To find the biaxial strain in the (001) plane that gives Ta (bcc) a Fermi velocity of 6.104 ×10⁵ m/s (within 0.005 ×10⁵ m/s), we ran a series of PBE calculations in Elk. Structural relaxation was done separately, with PBEsol, ahead of the calculations reported here. For this question, the choice is limited to -0.5, 0, +0.5 and +1 %, since those are the only settings at which runs are possible.

At 0 %, the result is 6.142 ×10⁵ m/s. Since the value is too high and one run says nothing about direction, we add a run at -0.5 %, which yields 6.156 ×10⁵ m/s. From a linear estimate through the last two points, the target should be reached at roughly +1.36 %. Running at the nearest setting, +1 %, gives 6.051 ×10⁵ m/s. Since the results at 0 % and +1 % bracket the target, we try +0.5 %, which lies between them. The result is 6.103 ×10⁵ m/s. This is acceptably close to the target of 6.104 ×10⁵ m/s, so the search is complete. For reference, interpolating between the runs puts exactly 6.104 ×10⁵ m/s at about +0.487 %.